### Finding a crystal of a chosen band gap among crystals of three elements

A search is made among 8 crystals of three elements for a band gap of 0.832 eV, within 0.050 eV. One candidate at a time is calculated, with optB86b-vdW+U in VASP 6.6.1. The geometries used here come from an earlier relaxation with r2SCAN.

Known in advance for all candidates is the mean atomic mass, given in the following table.

<table>
<tr><th>candidate</th><th>mean atomic mass (u)</th></tr>
<tr><td>ZnCd5Se6 (P3m1)</td><td>91.77</td></tr>
<tr><td>TiWO5 (Pm)</td><td>44.53</td></tr>
<tr><td>CoPtBr6 (R-3)</td><td>91.68</td></tr>
<tr><td>TaNbO5 (Cmcm)</td><td>50.55</td></tr>
<tr><td>CoPtF6 (R-3)</td><td>46.00</td></tr>
<tr><td>Zn6SeS5 (P31m)</td><td>52.63</td></tr>
<tr><td>CoPtCl6 (R-3)</td><td>58.34</td></tr>
<tr><td>ZnCd5S6 (P3m1)</td><td>68.32</td></tr>
</table>

Earlier results for crystals of three elements show that those with a higher mean atomic mass mostly have a smaller band gap. This was used to guide the choice.

The first candidate is Zn6SeS5, with a band gap of 2.398 eV.

Too high. Next comes ZnCd5Se6, whose mean atomic mass is higher (91.77 u). Result: 0.503 eV.

Below target, so the next candidate has a lower mean atomic mass: CoPtBr6 at 91.68 u, giving 0.857 eV.

This crystal is the one sought, and the search ends.